# The band gap of crystals that contain nitrogen: looking for a match

Here we ask which of 10 crystals that contain nitrogen comes within 0.200 eV of a band gap of 5.700 eV. Calculations with HSEsol in VASP 6.6.1 are run for one candidate after another. All calculations start from crystal structures relaxed with LDA.

We already know the mean atomic mass of all candidates, as the following table shows.

| candidate | mean atomic mass (u) |
|---|---|
| RhRu3N (Pm-3m) | 84.0 |
| ScAlN2 (R3m) | 25.0 |
| NbN (I4_1md) | 53.5 |
| AlN (wurtzite) | 20.5 |
| TaNO (P2_1/c) | 70.3 |
| GaInAsN (P3m1) | 68.4 |
| ScInN2 (P4/mmm) | 46.9 |
| Sc2InN3 (P-3m1) | 41.1 |
| In4PN3 (P-43m) | 66.5 |
| YScAl2N4 (P2/m) | 30.5 |

When choosing among crystals that contain nitrogen, it helps that a higher mean atomic mass has mostly gone with a smaller band gap in earlier results for such crystals. We let this guide the search.

Our first calculation is for TaNO, with a result of 3.032 eV. The result is below the target. We therefore move to a lower mean atomic mass and try Sc2InN3 (41.1 u), which gives 2.075 eV. The result for Sc2InN3 moved away from the target, against the rule of thumb, so mean atomic mass is not all that matters. The search goes on. We are too low, which points to a crystal with a lower mean atomic mass. With 20.5 u, AlN fits, and it gives 5.809 eV. This crystal matches the target of 5.700 eV, so the search ends after three runs.